**Search for the biaxial strain in the (0001) plane at which Ga4C (R-3m) reaches a target density**

Sought: the biaxial strain in the (0001) plane at which Ga4C (R-3m) has a density of 5.23 g/cm³, within 0.01 g/cm³. Calculated with r2SCAN in GPAW. Calculations can be run at -1, -0.5, 0, +0.5 and +1 % only.

The first run, at 0 %, gives 5.15 g/cm³.

The current value is too low. It is known that stretching a crystal usually lowers its density. The next setting is therefore -1 %, giving 5.23 g/cm³. The result is within the tolerance, and the search stops.